Selecting from films that contain oxygen on the basis of electron affinity

From a pool of 15 films that contain oxygen, one candidate at a time is calculated with PBEsol in GPAW 26.7.0, with the goal of finding an electron affinity of 3.988 eV to within 0.100 eV. Previously computed values of the band gap are collected for all candidates in the following table.

| candidate | crystal structure | film | band gap (eV) |
|---|---|---|---|
| TaNO(010) | P2_1/c | 7.5 Å | 0.677 |
| AlGa3O6(100) | – | 12 Å, Al at the surface | 2.475 |
| ScInO3(0001) | R-3 | 14.4 Å | 2.963 |
| NbVO5(010) | Cm | 5.6 Å | 1.773 |
| AlInCO(11-20) | P3m1 | 3.4 Å | 0.459 |
| NaNbO3(11-20) | R3c | 5.5 Å | 3.322 |
| AuBiO3(010) | Ama2 | 6.6 Å | 1.093 |
| RbSO2F(001) | P2_1/m | 20.4 Å | 4.007 |
| ZnSiO3(001) | C2/m | 5.5 Å | 2.474 |
| YTaO4(010) | P2/c | 5.4 Å | 4.653 |
| HfTiO4(100) | C2/m | 10.0 Å | 2.010 |
| Mg2SiO4(010) | Pbam | 8.8 Å | 3.653 |
| BaO2(001) | I4/mmm | 6.8 Å | 2.261 |
| Ge2PNO(010) | Cc | 6.2 Å | 1.284 |
| CdSnO3(001) | C2/m | 21.1 Å | 0.859 |

The choice of candidates is guided by the observation, from earlier results for films that contain oxygen, that a larger band gap tends to coincide with a smaller electron affinity.

1. For the first candidate, ScInO3(0001), the calculated electron affinity is 3.323 eV.
2. As this falls short of the target, a crystal with a smaller band gap is chosen next: BaO2(001), with 2.261 eV, which gives 2.115 eV.
3. With BaO2(001), the result diverges from the target despite the rule of thumb, suggesting that factors other than the band gap also play a role. The search goes on. Since the result lies below the target, the next candidate should have a smaller band gap. The choice is AlInCO(11-20) (0.459 eV), giving 4.651 eV.
4. From a linear estimate through the last two points, the target should lie at a band gap of approximately 0.930 eV. We therefore calculate CdSnO3(001) (0.859 eV), the nearest remaining candidate, obtaining 6.127 eV.
5. Contrary to expectation, CdSnO3(001) takes the result further from the target. The band gap is thus not all that matters, and the search proceeds. Since the result lies above the target, the next candidate should have a larger band gap. The choice is NbVO5(010) (1.773 eV), giving 4.810 eV.
6. As this exceeds the target, a crystal with a larger band gap is chosen next: HfTiO4(100), with 2.010 eV, which gives 4.038 eV.

The result agrees with 3.988 eV within the tolerance, so this crystal is the one sought.